This search concerns 13 crystals that contain selenium, of which one with a minimum direct gap within 0.08 eV of 0.54 eV is to be found. Each candidate is evaluated separately in FLEUR MaX-R8.1 with LDA (VWN). Prior to these calculations, the structures had been relaxed using PBEsol.

Known values of the mean atomic mass for all candidates are given in the following table.

| candidate | structure | mean atomic mass (u) |
|---|---|---|
| RbLaSe2 | R-3m | 96 |
| Cd3Se2S | P3m1 | 88 |
| Mg3PbSe2S2 | Cmmm | 63 |
| Zn3HgSeS3 | P3m1 | 71 |
| MgCdSe2 | R-3m | 74 |
| Mg3CdSe2S2 | Cmm2 | 51 |
| Mg2SeS | P-4m2 | 40 |
| Cd2SeS | P-4m2 | 84 |
| Zn2SeS | R3m | 60 |
| Pb2SeS | R-3m | 131 |
| ZnSe | zinc blende | 72 |
| MgSe | zinc blende | 52 |
| NaLiSe | P4/nmm | 36 |

In earlier results for crystals that contain selenium, the mean atomic mass and the minimum direct gap mostly move in opposite directions: a higher mean atomic mass goes with a smaller minimum direct gap. This trend is used in selecting the next candidate. The search begins with Zn2SeS, giving 1.31 eV. Since the value was above the target, Cd2SeS was tried next, with a higher mean atomic mass of 84 u. The result was 0.56 eV. With this result inside the tolerance, the search among the crystals was concluded after two runs.